For SiO2 (P4_12_12), we look for the share of Si replaced by Ge that brings the band gap to 4.307 eV, within 0.100 eV. Each run uses revPBE+D3(BJ) in VASP 6.6.1. We take the crystal structures as relaxed beforehand with PBEsol, and compute everything here on top of them. Here the calculations cover 0, 25, 50, 75 and 100 % and no other settings.

We begin with 75 %, which gives 3.718 eV.

We're below the target, but with a single run we can't tell which direction helps. So we run at 25 % and get 4.776 eV.

Fitting a straight line to the last two results, we land at roughly 47 %. The closest setting is 50 %, and there we get 4.326 eV.

We now hit 4.307 eV within the tolerance, which finishes the search after three runs.

This table collects the runs described above, in the order we did them.

```
share replaced (%)  band gap (eV)
75                          3.718
25                          4.776
50                          4.326
```